### Memo: which of the films that contain cadmium meets the wanted electron affinity

This memo covers a search through 9 films that contain cadmium for an electron affinity of 4.249 eV, with a tolerance of 0.030 eV. I run PBEsol calculations in the unnamed plane-wave code on one candidate at a time. The candidates and their band gaps, taken from earlier calculations, are listed below.

```
candidate           crystal structure                    film  band gap (eV)
Be3CdSeS3(11-20)                  R3m                   5.4 Å           1.71
CdGeAs2(110)                        –  8 Å, As at the surface           0.56
Cd5TeSeS3(11-20)                  R3m                   4.2 Å           2.03
Mg2ZnCdSe4(100)                 I-42m                  14.8 Å           0.60
CdPbSeS(11-20)                    R3m                   4.2 Å           1.66
MgZnCdO3(010)                      Cm                   6.6 Å           1.44
MgZn2Cd2Te5(11-20)                R3m                   6.7 Å           1.67
ZnCd2Te3(100)                    Imm2                   8.9 Å           1.54
GaCdSbSe(11-20)                   R3m                  19.4 Å           0.66
```

Earlier results for films that contain cadmium show that those with a larger band gap mostly have a smaller electron affinity. This relation guides the choice among the candidates.

Starting with Mg2ZnCdSe4(100), I obtain an electron affinity of 5.337 eV. That is too high, so the next candidate should have a larger band gap. I chose MgZn2Cd2Te5(11-20), whose band gap is 1.67 eV. It gives 3.648 eV. From the last two runs, a straight line reaches the target at a band gap of about 1.29 eV. I took MgZnCdO3(010) (1.44 eV), the nearest one left, and got 4.278 eV. That matches the target of 4.249 eV, and the search ends after three runs.